**What strain along [010] under uniaxial stress gives GaPO4 (C222_1) the volume per atom we are after**

The question was at which strain along [010] under uniaxial stress the volume per atom of GaPO4 (C222_1) reaches 15.119 Å³, to within 0.010 Å³. I've tried to answer it with SevenNet-0 calculations in SevenNet 0.13.0. The calculations can only be run at -1.6, -0.8, 0, +0.8 and +1.6 %.

Starting at +0.8 %, I obtained 15.180 Å³. So far the value had come out too high. As stretching a crystal usually gives it more volume, the sensible next step was -0.8 %, and that run gave 15.059 Å³.

A straight line through the last two runs reaches the target at about -0.01 %. The nearest available setting is 0 %, which gave 15.116 Å³. That falls within the tolerance, so no further runs were needed.